### Selecting a crystal by mean nearest-neighbour distance among crystals of three elements

Among 11 crystals of three elements, a crystal with a mean nearest-neighbour distance of 2.6370 Å, within 0.0300 Å, is sought. Each mean nearest-neighbour distance comes from an r2SCAN calculation in VASP, done one candidate after another.

Each candidate's mean atomic mass is known beforehand and shown in the table below.

```
candidate  structure  mean atomic mass (u)
Zr3HfSi8        Amm2                    56
Al6CuIr        P-6m2                    52
Sr3ZnO4         Cmmm                    49
SrPbS2        P4/mmm                    90
YSbO4       I4_1/amd                    46
ZrHfO4        P4/nbm                    56
MgBrF       P6_3/mmc                    41
CdHg5Se6          P1                   132
SnSiO4        P2_1/c                    35
TiGa6W          C2/m                    81
TaCu6W        P4/mmm                    93
```

Guiding the choice here is a trend from earlier results for crystals of three elements, in which a higher mean atomic mass mostly comes with a larger mean nearest-neighbour distance. Sr3ZnO4 is the first candidate. Its mean nearest-neighbour distance is 2.3717 Å. Too low. Next comes TiGa6W, whose mean atomic mass is higher at 81 u, and it gives 2.6458 Å. This is within the tolerance of the target, so this crystal is the one sought.